**Finding a crystal with a given ionisation energy among films with (0001) faces**

The aim is to identify, among 9 films with (0001) faces, one with an ionisation energy of 8.2 eV (within 0.1 eV), calculating candidates one after another with PBEsol in SIESTA 5.4.2. Each candidate's mean nearest-neighbour distance has been obtained in earlier calculations. The values are summarised in the following table.

| candidate | crystal structure | film | mean nearest-neighbour distance (Å) |
|---|---|---|---|
| Si3N4(0001) | P6_3/m | 5.9 Å | 1.68 |
| La2O3(0001) | P-3m1 | 12.1 Å | 2.42 |
| CaMg2Bi2(0001) | P-3m1 | 22.8 Å | 2.98 |
| In2O3(0001) | R-3c | 9.8 Å | 2.10 |
| LaCl3(0001) | P6_3/m | 8.8 Å | 2.80 |
| Li2AgP(0001) | P6_3/mmc | 3.8 Å | 2.53 |
| GeO2(0001) | P3_121 | 13.3 Å | 1.77 |
| Lu2O3(0001) | P-3m1 | 11.3 Å | 2.22 |
| Sb(0001) | R-3m | 3.7 Å | 2.96 |

For films with (0001) faces, earlier results indicate that the ionisation energy is mostly lower where the mean nearest-neighbour distance is larger. This relation was used to choose candidates.

1. Calculation starts with LaCl3(0001), which gives 6.8 eV.
2. Below target. Next is La2O3(0001), chosen for its smaller mean nearest-neighbour distance (2.42 Å), with the result 5.5 eV.
3. The result for La2O3(0001) moved away from the target, contrary to the rule of thumb, so the mean nearest-neighbour distance is evidently not all that counts. Since the value falls short, a candidate with a smaller mean nearest-neighbour distance comes next. That is GeO2(0001) (1.77 Å), which gives 8.2 eV.

The search thus ends with this crystal, which meets the target within the tolerance.